The aim is to find which of 13 crystals that contain sulfur has a density of 5.1 g/cm³, to within 0.1 g/cm³. The density is calculated with Stillinger-Weber in LAMMPS, one candidate at a time. The mean atomic mass of each candidate is already known and is listed below.

| candidate | structure | mean atomic mass (u) |
|---|---|---|
| Cd4SeS3 | Pmm2 | 78.10 |
| CdHg3S4 | Cm | 105.30 |
| Cd5SeS4 | I-4m2 | 76.93 |
| Zn2CdHgSe2S2 | Pm | 83.23 |
| Zn5Hg2SeS6 | R3m | 71.39 |
| Zn6Te4SeS | P-4m2 | 84.48 |
| Cd2SeS | P6_3mc | 83.96 |
| CdHg2S3 | Imm2 | 101.63 |
| Cd4TeSeS2 | I-42m | 90.04 |
| Zn3Cd3Te2Se3S | Cm | 88.13 |
| Cd3Te2S | P3m1 | 104.08 |
| ZnHgTeS | Pmm2 | 106.41 |
| ZnCd6S7 | I-4m2 | 68.88 |

The choice is guided by earlier results for crystals that contain sulfur: within that group, those with a higher mean atomic mass mostly show a higher density. Beginning with Cd2SeS, the result is 5.3 g/cm³. This is too high, so the next candidate has a lower mean atomic mass: Cd4SeS3, with 78.10 u. It gives 5.1 g/cm³. This is the crystal sought, as its value is close enough to 5.1 g/cm³.